Effective hole mass among crystals that contain bromine

The question was which of 13 crystals that contain bromine had an effective hole mass of 0.32 mₑ, within 0.05 mₑ. The effective hole mass was calculated for one candidate at a time with PBEsol in VASP.

Earlier calculations had given the band gap for each candidate, listed in the table below.

| candidate | structure | band gap (eV) |
|---|---|---|
| K2Ge2I3Br3 | Cm | 0.59 |
| Ga4Br7 | R-3m | 1.80 |
| Cs2IBrO6 | Cm | 3.08 |
| Li5BrCl4 | R-3m | 5.11 |
| Ca2AsBr | P-6m2 | 1.15 |
| Na5Br2Cl3 | Immm | 4.21 |
| Ca6As2Br3Cl3 | P4mm | 1.56 |
| Rb2SrSnIBr5 | Pmmm | 1.12 |
| KSnI2Br | Amm2 | 0.39 |
| Cs2SnPbBrCl5 | P4/mmm | 0.86 |
| Cs2AgBiI4Br2 | I4/mmm | 0.73 |
| Cs3I2Br | Cmmm | 3.78 |
| Cs3I2Br | C2/m | 3.82 |

In earlier results for crystals that contain bromine, those with a larger band gap tended to have a larger effective hole mass. Candidates were chosen with this in mind.

The search began with K2Ge2I3Br3, which gave 0.07 mₑ. The result was too low, so a crystal with a larger band gap was taken next: Ca2AsBr, whose band gap is 1.15 eV. It gave 0.80 mₑ. A straight line through the last two results put the target at a band gap of about 0.78 eV. Of the remaining candidates, Cs2AgBiI4Br2 came nearest, at 0.73 eV, and it gave 0.31 mₑ. This crystal matched the target of 0.32 mₑ, and the search was ended after three runs.